We looked for a crystal among 14 crystals of three elements whose maximum zone-centre phonon frequency without LO shift is 1050.20 cm⁻¹, within 30.00 cm⁻¹, calculating one candidate at a time using SevenNet-l3i5+D3(BJ) in SevenNet.

Previous calculations already provide the mean nearest-neighbour distance for all candidates. They are collected in the table.

| candidate | mean nearest-neighbour distance (Å) |
|---|---|
| Sn4SeS7 (Pm) | 2.59 |
| Si5PbC6 (P3m1) | 1.91 |
| ZnSnO2 (Pmm2) | 2.07 |
| LuTaO4 (P-4m2) | 2.09 |
| TiSiO4 (P2) | 1.68 |
| Ga3In4As7 (R3m) | 2.54 |
| Ga4Se3S (P3m1) | 2.44 |
| ZnHg5S6 (Pm) | 2.48 |
| ScInTe3 (Cm) | 2.89 |
| NaVO2 (R-3m) | 2.14 |
| LuScF6 (P-3m1) | 2.15 |
| Al4BiAs3 (P3m1) | 2.50 |
| HfRhBi (half-Heusler) | 2.76 |
| VSbBr8 (P2) | 2.49 |

Within crystals of three elements, the mean nearest-neighbour distance and the maximum zone-centre phonon frequency without LO shift have mostly moved in opposite directions in earlier results: a larger mean nearest-neighbour distance, a lower maximum zone-centre phonon frequency without LO shift. That helps decide where to look.

Starting with ScInTe3, the calculated maximum zone-centre phonon frequency without LO shift is 229.57 cm⁻¹. Too low, so we looked for a smaller mean nearest-neighbour distance. The choice is Si5PbC6, whose mean nearest-neighbour distance is 1.91 Å, and the result is 913.23 cm⁻¹. The last two results, joined by a straight line, suggest a mean nearest-neighbour distance of about 1.71 Å. The nearest candidate still available is TiSiO4 at 1.68 Å. It gives 1067.21 cm⁻¹. That matches the target of 1050.20 cm⁻¹, and the search ends with this crystal.